I want to know at which thickness of a film with (110) faces the density of states near the Fermi level of LiBi (P4/mmm) reaches 0.36 states/eV per atom, within 0.01 states/eV per atom. I answer this with vdW-DF-C09 calculations in SIESTA 5.4.2. The available runs cover 7.1, 11.8, 16.5 and 21.3 Å and nothing in between.

The first run, at 7.1 Å, gives 0.46 states/eV per atom. My first run used a setting at one end of the available range, and the value came out too high. That left only the settings on one side. I ran 16.5 Å next, and it gave 0.31 states/eV per atom. The runs at 7.1 Å and 16.5 Å bracket the target. Next is 11.8 Å, between the two: 0.36 states/eV per atom. This lies close enough to the target of 0.36 states/eV per atom, and I stopped after three runs.